**The defect formation energy of zinc vacancies and the search for a target value**

Among 15 zinc vacancies, the one with a defect formation energy of 6.54 eV, within 0.20 eV, is sought. The defect formation energy is calculated for one candidate at a time, with r2SCAN in VASP. Values of outward shift of the neighbours from earlier calculations are available for all candidates. They are shown here.

```
candidate   crystal structure                                               defect  mean outward shift of neighbours (Å)
ScZnGaO4                  R3m                         Zn vacancy, cell of 27 atoms                                  0.17
Zn2TeS                    R3m  Zn vacancy (next to 3 S and 1 Te), cell of 27 atoms                                  0.05
LiZn3                P6_3/mmc                         Zn vacancy, cell of 23 atoms                                 -0.01
K4ZnP2                   R-3m                         Zn vacancy, cell of 27 atoms                                 -1.01
Mg3Zn3SeS5               P3m1           Zn vacancy (next to 4 S), cell of 35 atoms                                  0.08
Zn2HgSeS2                P3m1           Zn vacancy (site 1 of 4), cell of 35 atoms                                 -0.07
Zn3SiGe2N6               C2/m           Zn vacancy (site 1 of 2), cell of 35 atoms                                  0.07
Zn3BeS4                   R3m           Zn vacancy (site 2 of 3), cell of 31 atoms                                 -0.07
Ba2ZnMoO6               Fm-3m                         Zn vacancy, cell of 39 atoms                                  0.06
Na2Zn2O3               P2_1/c                         Zn vacancy, cell of 27 atoms                                  0.28
MgZn5O6                  C222           Zn vacancy (site 2 of 3), cell of 23 atoms                                  0.22
Zn5CdSe3S3               P3m1           Zn vacancy (site 3 of 5), cell of 35 atoms                                  0.06
MgZnSe2                  R-3m                         Zn vacancy, cell of 27 atoms                                  0.11
Zn4GeSnO8               F-43m                         Zn vacancy, cell of 27 atoms                                  0.12
Zn2Sn3O8               P6_3mc           Zn vacancy (4-fold site), cell of 25 atoms                                  0.12
```

The choice is guided by earlier results for zinc vacancies. In these, a larger outward shift of the neighbours mostly went with a higher defect formation energy. For the Zn vacancy in Zn4GeSnO8, taken first, a defect formation energy of 6.16 eV is found. Too low a value is found. Next comes the Zn vacancy in ScZnGaO4, whose outward shift of the neighbours is larger, at 0.17 Å. The result is 6.41 eV. The Zn vacancy in ScZnGaO4 gives 6.41 eV. This meets the target of 6.54 eV. The search took two runs.